The question was at which biaxial strain in the (11-20) plane the maximum zone-centre phonon frequency without LO shift of MgO (wurtzite) would be 542.9 cm⁻¹, with a tolerance of 2.0 cm⁻¹. It was answered by runs with PBEsol in VASP. At no setting other than -3, -1.5, 0, +1.5 and +3 % was a run possible.

The first run, at −3 %, gave 560.8 cm⁻¹.

The value from the first run was too high, and that run had already used a setting at the limit of the range. This left settings on one side only. The run with −1.5 % gave 543.8 cm⁻¹.

With this value inside the tolerance, the search was complete after two runs.